For ZnCdHgS3 (P3m1), we look for the shear strain between [1-100] and [11-20] that brings the band gap to 0.36 eV, within 0.01 eV. The runs are done with PBEsol in VASP. Runs can only be done at 0, +2.25, +4.5 and +6.75 %. Nothing in between is available.

At 0 %, the first calculation yields 0.47 eV. With the first run at an extreme setting giving too high a value, there was only one way to go, and +4.5 % was run next, giving 0.40 eV. From a linear estimate through the last two points, the target lies near +7.1 %. The closest available setting, +6.75 %, yields 0.35 eV. That is close enough to the target of 0.36 eV, so the search stops here after three runs.